## Finding the biaxial strain in the (0001) plane that gives Ge (P6_3/mmc) a target density

The question addressed here is what biaxial strain in the (0001) plane gives Ge (P6_3/mmc) a density of 5.08 g/cm³, to within 0.01 g/cm³. Each step is a calculation with PBEsol, carried out in GPAW 26.7.0. The available settings are limited to 0, +1, +2 and +3 %.

The search begins at 0 %, which yields 5.25 g/cm³. The value so far is too high. Since stretching a crystal usually lowers its density, the next run used +2 %, which gave 5.08 g/cm³. That lies close enough to 5.08 g/cm³, and the search stops after two runs.